Using r2SCAN+rVV10 in VASP, we look for the biaxial strain in the (0001) plane that brings the band gap of Mo2TeSeS2 (P3m1) to 0.725 eV, allowing a tolerance of 0.010 eV. No settings other than -3, -2, -1 and 0 % were considered in the runs.

The first run, at 0 %, gives 0.580 eV. A value that is too low at the very end of the range leaves only one direction open. The search accordingly moves to -2 %, where the result is 0.762 eV. The target lies between the results at -2 % and 0 %, so the next run is at -1 %, between the two. It gives 0.718 eV. This meets the target of 0.725 eV within the tolerance, which concludes the search after three runs.